From a set of 10 crystals of space group P4/mmm, a crystal with a density of 6.79 g/cm³, within 0.20 g/cm³, is to be found. For this, PET-OMat-S calculations in UPET are carried out on one candidate after another.

The mean atomic mass is already known for each candidate and is listed in the following table.

```json
[
  {"candidate": "Li2GaPTe", "mean atomic mass (u)": 48.4},
  {"candidate": "Mn3Fe4Pt", "mean atomic mass (u)": 72.9},
  {"candidate": "Ba2CuTeO2", "mean atomic mass (u)": 83.0},
  {"candidate": "Ti2NiW", "mean atomic mass (u)": 84.6},
  {"candidate": "Al2CuRh", "mean atomic mass (u)": 55.1},
  {"candidate": "IrRuSi4", "mean atomic mass (u)": 67.6},
  {"candidate": "Ta2NbRu3", "mean atomic mass (u)": 126.3},
  {"candidate": "La2AlNiO6", "mean atomic mass (u)": 45.9},
  {"candidate": "PtPb3TeSe3", "mean atomic mass (u)": 147.6},
  {"candidate": "MnCo6Pt", "mean atomic mass (u)": 75.5}
]
```

Earlier results show a trend for crystals of space group P4/mmm: those with a higher mean atomic mass mostly have a higher density. Candidates are chosen with this in mind.

The first calculation concerns MnCo6Pt. Its density comes out at 10.66 g/cm³.

Because the result lies above the target, the choice falls on a crystal with a lower mean atomic mass, namely La2AlNiO6 (45.9 u). The calculated value is 6.77 g/cm³.

The target is met by La2AlNiO6, with 6.77 g/cm³, after two runs.